For PtS (rock salt), the share of S replaced by Se is sought that brings the bulk modulus to 166.9 GPa, within 1.0 GPa, using r2SCAN calculations in VASP. The accessible settings are limited to 0, 25, 50, 75 and 100 %.

The search starts at 50 %, which gives 154.6 GPa. One run cannot show the direction for a value below the target. A run at 0 % is added and gives 167.6 GPa.

That result meets the target of 166.9 GPa within the tolerance. The search stops after two runs. Exactly 166.9 GPa would follow at about 2.7 %, by interpolation between the runs.